### GaInAsP (Pmn2_1): reaching a target volume per atom by varying the biaxial strain in the (001) plane

Question: at which biaxial strain in the (001) plane does the volume per atom of GaInAsP (Pmn2_1) reach 24.111 Å³, within 0.050 Å³? Calculations with PET-MAD-S 1.6+D3(BJ) in UPET answer it. Runs are available only at -2, -1, 0, +1 and +2 %.

The first run is at -1 %. It gives 23.624 Å³. The value so far is too low. Since stretching a crystal usually gives it more volume, the next setting is 0 %. It gives 23.859 Å³.

The last two runs, joined by a straight line, point to about +1.1 %. The closest available setting is +1 %, which gives 24.087 Å³. This is within the tolerance. The search ends.